Finding the right maximum zone-centre phonon frequency without LO shift among crystals of space group C222

To find which of 9 crystals of space group C222 reached a maximum zone-centre phonon frequency without LO shift of 121.6 cm⁻¹, within 20.0 cm⁻¹, candidates were calculated singly with SevenNet-l3i5 in SevenNet.

Previous calculations supplied the starting point, namely the mean nearest-neighbour distance of each candidate, listed here.

\begin{tabular}{lr}
\hline
candidate & mean nearest-neighbour distance (Å) \\
\hline
ZrTi3S8 & 2.42 \\
TiCr2Ge6 & 2.58 \\
ZrTi2NbO8 & 2.01 \\
Zr2GeO6 & 1.85 \\
AuHgGe8 & 2.64 \\
Cr2MoSn6 & 2.93 \\
ZrTi3Se8 & 2.55 \\
Al4Ni2Mo3 & 2.59 \\
AuHgPb8 & 3.03 \\
\hline
\end{tabular}

This rule held for crystals of space group C222 in earlier results: those with a larger mean nearest-neighbour distance mostly had a lower maximum zone-centre phonon frequency without LO shift. It shaped the order of the search.

The search began with Al4Ni2Mo3, which gave 324.1 cm⁻¹. That was too high, so the next candidate had a larger mean nearest-neighbour distance: AuHgPb8, with 3.03 Å. It gave 83.7 cm⁻¹. According to a linear estimate, the target corresponded to a mean nearest-neighbour distance of about 2.96 Å. The best match left was Cr2MoSn6, at 2.93 Å, giving 165.8 cm⁻¹. The search ended without a match. Judging by the results so far and the rule that had guided the search, the crystal we wanted should have had a mean nearest-neighbour distance between 2.93 Å and 3.03 Å, yet none of the untried candidates fell in that range. The closest result, after three runs, was that of AuHgPb8, at 83.7 cm⁻¹.